Using the unnamed code and PBEsol, we sought the strain along [001] under uniaxial stress at which the band gap of Mg4Si2GeSnN8 (P1) comes to 2.702 eV, with a tolerance of 0.007 eV. We can run at -2, -1, 0, +1 and +2 % and at no other setting.

The first run, at 0 %, gives 2.670 eV. Since the value is too low and one run leaves the direction open, we test +2 % and get 2.603 eV. A straight line through the last two runs reaches the target near −1.0 %. The nearest available setting, −1 %, gives 2.703 eV. The target, 2.702 eV, is met within tolerance, and the search ends.